**The minimum direct gap of Sc2ZnSiO6 (I4/m) as a function of pressure**

We want to find the pressure at which the minimum direct gap of Sc2ZnSiO6 (I4/m) comes to 2.118 eV, to within 0.010 eV, and use LDA calculations in CP2K for this purpose. We cannot choose the setting freely, because runs are possible only at 0, 2, 4 and 8 GPa.

The search begins at 0 GPa, where the value is 2.209 eV. Since the first run, made at the end of the range, gave a value that was too high, every setting that could lower it lies on the same side. We take 4 GPa next and find 2.147 eV. The change was in the right direction, yet too small. Going further, to 8 GPa, gives 2.094 eV. Since 4 GPa and 8 GPa are adjacent settings and the target of 2.118 eV lies between their results, the search cannot be refined any further. Neither result is within the tolerance. We report 8 GPa as the closer one, with 2.094 eV. Drawing a straight line between the two results, the target would be reached at about 6.2 GPa.